**NaSrHfNbO6 (F-43m): finding the right biaxial strain in the (001) plane for a target minimum direct gap**

What biaxial strain in the (001) plane puts the minimum direct gap of NaSrHfNbO6 (F-43m) at 2.79 eV? Within 0.01 eV is good enough. We try settings one by one with r2SCAN in VASP. Runs are possible at 0, +1, +2 and +3 %. That's the full list.

We start at 0 %. That gives 2.99 eV. Too high at the extreme setting. So we can drop that end and look only the other way. +2 % is next. The result is 2.86 eV. Draw a straight line through the last two runs. It hits the target at about +3.1 %. The nearest setting we can use is +3 %. There we get 2.79 eV. That is within the tolerance. We stop here.